For NbAlCoRu (P4mm), the task is to find the biaxial strain in the (001) plane at which the density of states near the Fermi level equals 0.88 states/eV per atom to within 0.01 states/eV per atom. The runs below are PBEsol calculations done in VASP. Keep in mind that the settings are fixed in advance. Only -2.4, -1.6, -0.8 and 0 % can be used.

The search begins with a run at 0 %, which gives 0.71 states/eV per atom. The first run used a setting at one end of the range, and its value came out too low. Only settings on one side remain, so the next run uses −1.6 %. It gives 0.81 states/eV per atom.

A straight line through the last two runs reaches the target at about −2.72 %. The nearest available setting is −2.4 %, which gives 0.88 states/eV per atom. This meets the tolerance, and the search finishes.